## Finding the biaxial strain in the (0001) plane that gives HfVCN (R3m) a chosen density

For HfVCN (R3m), the density should reach 10.53 g/cm³, within 0.01 g/cm³. The biaxial strain in the (0001) plane needed is found with PBEsol in Quantum ESPRESSO 7.5. The choice is limited to -1.5, -1, -0.5 and 0 %, since runs are possible only there.

A first run at 0 % yields 10.39 g/cm³.

So far the result is too low, and stretching a crystal usually lowers its density. The search therefore continues with −1 %, giving 10.53 g/cm³.

That is close enough to 10.53 g/cm³. The search needed two runs in all.